The Fermi velocity of Zn2PdRu (Pmm2) depends on the biaxial strain in the (010) plane, and LDA runs in VASP are used to find where it reaches 3.657 ×10⁵ m/s, within 0.020 ×10⁵ m/s. The workflow accepts -0.5, 0, +0.5 and +1 % as settings and no others.

The search starts at -0.5 %, where the result is 3.783 ×10⁵ m/s.

With the first run at an end of the range and its value too high, only one direction is left to explore. The workflow continues with 0 %: 3.692 ×10⁵ m/s.

The last step went the right way but not far enough. The next run goes further, to +0.5 %, and gives 3.614 ×10⁵ m/s.

Between 0 % and +0.5 % the result passes the target of 3.657 ×10⁵ m/s, but both values stay outside the tolerance and no further setting is available. The best result is 3.692 ×10⁵ m/s, at 0 %. A straight line through the two results reaches the target at about +0.22 %.

For reference, the runs described above appear below in the order of execution.

```
strain (%)  mean Fermi velocity (×10⁵ m/s)
-0.5                                 3.783
0                                    3.692
0.5                                  3.614
```